The aim is to find the pressure at which the minimum direct gap of Sr2FeI6 (Fm-3m) reaches 0.400 eV, to within 0.004 eV. Calculations with PBEsol in GPAW are used for this. Each structure had first been relaxed with LDA. The available settings are limited to 0, 2, 4 and 6 GPa.

A first run at 0 GPa yields 0.491 eV. The search began at one end of the range, where the value came out too high. Moving to the only side left, 4 GPa gives 0.428 eV.

The straight line through the two most recent runs meets the target at about 5.8 GPa. At 6 GPa, the nearest setting, the result is 0.403 eV. That is close enough to 0.400 eV, and the search finishes here.